### Which biaxial strain in the (100) plane gives the target volume per atom in Zr2Hf5C7 (C2/m)

The question is what biaxial strain in the (100) plane brings the volume per atom of Zr2Hf5C7 (C2/m) to 12.18 Å³, give or take 0.03 Å³. It is settled by PBEsol calculations in VASP 6.6.1. The available settings are -3, -2, -1 and 0 %, and no others.

At 0 %, the first calculation gives 12.36 Å³. The value so far is too high. Since stretching a crystal usually gives it more volume, the next setting is −2 %, on the side this points to. It gives 12.00 Å³.

On a linear estimate the target lies at about −1.0 %. The nearest setting that can be used is −1 %. It gives 12.18 Å³. That is within the tolerance, so the search ends here.